Which of 8 crystals of space group Cm that contain nitrogen has a mean nearest-neighbour distance of 2.1316 Å, within 0.0100 Å? We calculate the mean nearest-neighbour distance of one candidate at a time with PBEsol in Quantum ESPRESSO. Below, each candidate appears with its known mean atomic mass.

| candidate | mean atomic mass (u) |
|---|---|
| ScAl2B5N8 | 17 |
| ScAl4InN6 | 29 |
| Ta2Nb3CN4 | 71 |
| Sc2AlIn3N6 | 45 |
| YSc4InN6 | 39 |
| Zr2HfNb2N5 | 62 |
| HfCrCN | 64 |
| AlIn3N4 | 53 |

In earlier results for crystals of space group Cm that contain nitrogen, candidates whose mean atomic mass is higher mostly have a mean nearest-neighbour distance that is larger. This guides which one the search tries. The first candidate is Sc2AlIn3N6, and its mean nearest-neighbour distance comes out at 2.0152 Å. Since the value lies below the target, we choose AlIn3N4 for its higher mean atomic mass, 53 u. Its result is 2.0188 Å. The result falls short. The next candidate, HfCrCN, has a higher mean atomic mass of 64 u and yields 2.1281 Å. The result meets the target of 2.1316 Å, so this crystal is the answer.